## Search among crystals that contain cadmium for a given maximum zone-centre phonon frequency without LO shift

Which of 12 crystals that contain cadmium has a maximum zone-centre phonon frequency without LO shift of 107 cm⁻¹, within 9 cm⁻¹? Candidates are calculated one after another with r2SCAN, run in the unnamed code. Earlier calculations give the following values of mean nearest-neighbour distance for the candidates.

| candidate | mean nearest-neighbour distance (Å) |
|---|---|
| ZnCdSeS (Pmm2) | 2.4358 |
| CdTe (zinc blende) | 2.8396 |
| CdSn4Te5 (I4) | 3.1053 |
| NaCdSi (P4/nmm) | 2.8636 |
| CdHg2Te3 (C2) | 2.7169 |
| Mg2Cd2TeS3 (R3m) | 2.5196 |
| Cd5TeSeS3 (R3m) | 2.5900 |
| HgCdTe2 (P3m1) | 2.8414 |
| CdSnTeSe (P3m1) | 2.7880 |
| Li2CdCo6Si3 (Cmmm) | 2.3747 |
| Zn3CdS4 (Pmm2) | 2.3601 |
| Cd2HgS3 (P3m1) | 2.5501 |

Previous results for crystals that contain cadmium indicate that a larger mean nearest-neighbour distance mostly comes with a lower maximum zone-centre phonon frequency without LO shift. Candidates were chosen with this in mind. For CdTe, taken first, the maximum zone-centre phonon frequency without LO shift is 136 cm⁻¹. Above target, so the next candidate has a larger mean nearest-neighbour distance: NaCdSi at 2.8636 Å, giving 251 cm⁻¹. For NaCdSi, the result went the wrong way, contrary to expectation from the mean nearest-neighbour distance. Other factors evidently play a part. The search is continued. Since the last value exceeds the target, a candidate with a larger mean nearest-neighbour distance is chosen. CdSn4Te5 (3.1053 Å) gives 106 cm⁻¹. With this, a crystal matching the target of 107 cm⁻¹ is identified. The search ends here.